We set out to find which share of Se replaced by Te gives TlBiSe2 (R-3m) a mean nearest-neighbour distance of 3.0150 Å, within 0.0030 Å, by calculating with PET-OMAD-S in UPET 0.3.1. Any answer has to come from a short list, since runs are available at 0, 25, 50, 75 and 100 % and nowhere in between.

The first run, at 100 %, gives 3.1837 Å. The search began at an extreme setting, and the result came out too high. That leaves settings on one side only. Trying 50 % next gives 3.0546 Å. If the last two results are joined by a straight line, the target lies at about 35 %. The nearest setting available, 25 %, gives 3.0149 Å. The result is within the tolerance, so the search finishes after three runs.